**Finding the strain along [0001] under uniaxial stress at which ZrNbC2 (R-3m) reaches a target mean nearest-neighbour distance**

We want to know at which strain along [0001] under uniaxial stress the mean nearest-neighbour distance of ZrNbC2 (R-3m) comes to 2.2763 Å, allowing 0.0005 Å either way. PBE calculations in GPAW 26.7.0 will tell us. In this exercise, calculations are limited to -1.5, -0.75, 0, +0.75 and +1.5 %.

Starting at 0 %, we obtain 2.2738 Å.

The current value is too low. We know that stretching a crystal usually moves its atoms apart. That points to +0.75 % as the next setting, and it gives 2.2766 Å. The result is within the tolerance, and the search is finished after two runs.